## Screening films that contain oxygen by electron affinity

Question: which of the 10 films that contain oxygen reaches an electron affinity of 4.19 eV, within 0.10 eV? It is answered by calculating one candidate at a time with PBE in Quantum ESPRESSO 7.5. From earlier calculations, the candidates have the mean nearest-neighbour distances shown in the table.

```
candidate,crystal structure,film,mean nearest-neighbour distance (Å)
AlInO3(100),C2/m,19.2 Å,1.86
ZrO2(010),–,"8 Å, Zr at the surface",2.03
GeO2(001),Pbcn,9.7 Å,1.81
ScInO3(11-20),R3c,10.9 Å,2.06
TiSiO4(010),Cmmm,9.5 Å,1.83
YScO3(100),Pnma,8.6 Å,2.08
Ba2Sr3O5(001),–,"13 Å, Ba at the surface",2.57
SiGeO4(010),Pc,21.4 Å,1.66
LaGaO3(11-20),R-3c,11.2 Å,2.05
Si2P2O(010),Cmc2_1,6.4 Å,1.90
```

Among films that contain oxygen, a larger mean nearest-neighbour distance has mostly gone with a smaller electron affinity in earlier results, so the search uses this as a guide.

The search begins with Ba2Sr3O5(001), which gives 1.07 eV.

That is too low, so a crystal with a smaller mean nearest-neighbour distance comes next: YScO3(100), with a mean nearest-neighbour distance of 2.08 Å. It gives 2.53 eV.

Below the target: a smaller mean nearest-neighbour distance is needed, and AlInO3(100), at 1.86 Å, gives 4.22 eV.

This is the crystal that was looked for, so the search ends here.